Calculations with PBE, performed in SIESTA, are used to locate the strain along [110] under uniaxial stress at which K2InTl (F-43m) has a volume per atom of 34.25 Å³, within 0.01 Å³. Calculations are available only at the following settings: -2.4, -1.6, -0.8 and 0 %.

At -2.4 %, the starting point, the calculation returns 34.19 Å³. It is well established that stretching a crystal usually gives it more volume. As the current result was too low, the setting -0.8 % was the sensible next choice, and it returned 34.35 Å³. Drawing a straight line through the last two points places the target near -1.80 %. The run is made at -1.6 %, the nearest possible setting, and returns 34.25 Å³. With this result inside the tolerance, the search is complete after three runs.